Calculations with SevenNet-0, carried out in SevenNet, were used to determine the strain along [100] under uniaxial stress at which the mean nearest-neighbour distance of ZrSnPb2O6 (Pmm2) equals 2.126 Å within 0.001 Å. The search is restricted to the computed settings, namely -1.5, -0.75, 0, +0.75 and +1.5 %.

The run at 0 %, the first of the series, gives 2.131 Å. As stretching a crystal usually moves its atoms apart, and the value obtained so far was too high, the search continued with −0.75 %. The result was 2.129 Å. On a straight line through the last two results, the target lies at approximately −1.88 %. At −1.5 %, the closest available setting, the value is 2.126 Å. This is within the tolerance, and the search ends here.